**Films that contain iron screened for maximum atomic spin moment**

The search looks among 9 films that contain iron for one with a maximum atomic spin moment of 3.16 μB ± 0.03 μB. Candidates are calculated one by one with r2SCAN in VASP. Crystal structures were taken from earlier PBE relaxations. The candidates and their densities of states near the Fermi level, as obtained in earlier calculations, are as follows.

```
candidate          crystal structure                     film  DOS within 0.2 eV of the Fermi level (states/eV per atom)
Fe3Pt2Os3(111)                     –   9 Å, Os at the surface                                                       0.94
MnFeNi2(100)                   I-4m2                    3.6 Å                                                       0.85
Fe2CoNi2(100)                      –   7 Å, Co at the surface                                                       0.90
Fe3Pt(111)                Cu3Au type                    8.6 Å                                                       1.16
LiFeAs(100)                   P4/nmm                    3.8 Å                                                       0.47
Ta5Fe4Ni6(110)                     –  11 Å, Fe at the surface                                                       0.73
FePd(11-20)                     R-3m                    9.5 Å                                                       0.74
Mn3Al5Fe2Ge5(100)                  –  10 Å, Fe at the surface                                                       0.41
Al2Fe3Ru3(110)                     –   8 Å, Ru at the surface                                                       0.80
```

The search draws on a trend seen earlier for films that contain iron: a higher density of states near the Fermi level mostly comes with a larger maximum atomic spin moment.

For Ta5Fe4Ni6(110), the first candidate, the maximum atomic spin moment comes out at 2.51 μB.

Since the value is below the target, the next candidate has a higher density of states near the Fermi level: Fe3Pt2Os3(111) at 0.94 states/eV per atom, giving 3.04 μB.

That is too low, so a crystal with a higher density of states near the Fermi level comes next: Fe3Pt(111), with a density of states near the Fermi level of 1.16 states/eV per atom. It gives 3.17 μB.

The search therefore ends: this is the crystal sought.